Here there are 12 crystals that contain sodium, and the goal is the one whose formation energy comes to -2.60 eV/atom, within 0.09 eV/atom. Each candidate is calculated separately with PBE, using VASP 6.6.1. To start with, this is the volume per atom of each candidate from earlier calculations:

| candidate | volume per atom (Å³) |
|---|---|
| KNaO (half-Heusler) | 19.0 |
| BaNaHfBiO6 (P4/nmm) | 14.7 |
| BaNaZrBiO6 (P4/nmm) | 14.9 |
| Na2Hg (I4/mcm) | 30.4 |
| NaLiTa2O6 (Pmm2) | 12.7 |
| Na4PtO4 (I4/m) | 13.8 |
| Na2ZnTe2 (P2_1/c) | 30.5 |
| NaHgSb (P6_3/mmc) | 30.4 |
| NaZr2BiO6 (P4mm) | 14.7 |
| Na3VSb2Cl2 (Fmm2) | 27.1 |
| NaBiSe2 (R-3m) | 27.6 |
| Na2VPtO4 (C2/m) | 13.8 |

Among earlier results for crystals that contain sodium, those with a larger volume per atom mostly have a higher formation energy, so that is what guides the choice here.

First up is BaNaZrBiO6, which gives -2.20 eV/atom. The result is too high, so a crystal with a smaller volume per atom comes next: NaLiTa2O6, with a volume per atom of 12.7 Å³. It gives -2.66 eV/atom. With that result, close to -2.60 eV/atom, this crystal is the one the search was looking for.